Finding a crystal with a given volume per atom among crystals of two elements

We seek a crystal among 8 crystals of two elements with a volume per atom of 17.44 Å³, within 0.40 Å³. The volume per atom is computed for one candidate at a time. The calculations use PBE in VASP. We already know the mean atomic mass of every candidate. The table lists these values.

```
candidate     structure  mean atomic mass (u)
BiTe          rock salt                 168.3
FeNi2          fluorite                  57.7
Al2Pt             P-6m2                  83.0
ZrH                R-3m                  46.1
Ge2As      antifluorite                  73.4
Al2H3              R-3m                  11.4
ZnCu               Cmcm                  64.5
PbO2           fluorite                  79.7
```

For crystals of two elements, mean atomic masses and volumes per atom mostly rise together in earlier results. So a higher mean atomic mass points to a larger volume per atom. The choice follows this rule. The first candidate is Al2H3. Its volume per atom comes out as 9.10 Å³. Too low. The next candidate needs a higher mean atomic mass. We take ZnCu, at 64.5 u. The result is 13.28 Å³. The value is too low. We choose Al2Pt, whose mean atomic mass is higher, at 83.0 u. It returns 15.62 Å³. The result lies below the target. So we move to a higher mean atomic mass. BiTe, with 168.3 u, gives 34.34 Å³. The search is complete, with no crystal found. The bounds on the mean atomic mass are 83.0 u and 168.3 u. They come from the results so far together with the guiding rule. Every untried candidate lies outside them. The closest result belongs to Al2Pt, at 15.62 Å³.